### Tuning TiH2 (fluorite) to a wanted lattice parameter a by varying the pressure

We want the pressure at which TiH2 (fluorite) has a lattice parameter a of 4.3738 Å, give or take 0.0030 Å. The runs below use PBE in ABINIT. For this one, runs can be done at 0, 1.5, 3, 4.5 and 6 GPa and nowhere in between.

Starting at 3 GPa, the run gives 4.3962 Å. The value so far is too high. Since pressure usually shortens the lattice parameters, the next setting to try is 6 GPa, and that gives 4.3685 Å.

With the target bracketed by 3 GPa and 6 GPa, the next step is 4.5 GPa, which gives 4.3821 Å. This is a case where the available settings are simply too coarse. The results for the neighbours 4.5 GPa and 6 GPa bracket 4.3738 Å, but neither is within tolerance. The nearest is 6 GPa, at 4.3685 Å. A straight-line interpolation between the two suggests about 5.4 GPa.

The table below lists every run from above in the order it was carried out.

```
pressure (GPa)   a (Å)
3               4.3962
6               4.3685
4.5             4.3821
```